To find the share of Nb replaced by Ta at which Nb3AsP2 (Cm) has a formation energy of -0.8022 eV/atom (within 0.0060 eV/atom), I ran a series of MACE-MPA-0 calculations with MACE 0.3.16. Keep in mind that the available settings are limited to 0, 33.3, 50, 83.3 and 100 %.

A first calculation at 33.3 % comes out at -0.8272 eV/atom. The value is below the target. With only one run there is no way to know which direction helps, so a second calculation at 0 % follows and yields -0.8682 eV/atom. A linear estimate from the last two results points to roughly 54 %. Running at 50 %, the nearest setting to that, gives -0.8029 eV/atom. That falls within the tolerance, so no further runs are needed.